Among 9 films with (10-10) faces that contain nitrogen, which one reaches an ionisation energy of 3.739 eV, within 0.080 eV? We calculate the ionisation energy with PBE in Quantum ESPRESSO, candidate by candidate. The following table lists the band gap of the candidates. All values come from earlier calculations.

| candidate | crystal structure | film | band gap (eV) |
|---|---|---|---|
| ScAl2Ga3N6(10-10) | P31m | 4.9 Å | 1.68 |
| ScAl2N3(10-10) | P-3m1 | 9.1 Å | 1.29 |
| Sc2InN3(10-10) | P-3m1 | 8.5 Å | 0.25 |
| Ga3AlN4(10-10) | – | 11 Å, Al at the surface | 1.62 |
| Sc2AlN3(10-10) | P-3m1 | 8.1 Å | 0.80 |
| GaN(10-10) | – | 11 Å, Ga at the surface | 1.49 |
| Lu2Sc4Al3N9(10-10) | – | 8 Å, Lu at the surface | 0.50 |
| Al4GaN5(10-10) | – | 14 Å, Ga at the surface | 2.45 |
| InN(10-10) | wurtzite | 9.3 Å | 0.34 |

Earlier results on films with (10-10) faces that contain nitrogen help here. Where the band gap is larger, the ionisation energy is mostly higher. The next candidate is chosen on this basis. The search begins with InN(10-10), which gives 5.137 eV. Too high. The next choice is Sc2InN3(10-10), whose band gap is smaller, at 0.25 eV. Its result is 3.709 eV. This crystal is the one sought. The search took two runs.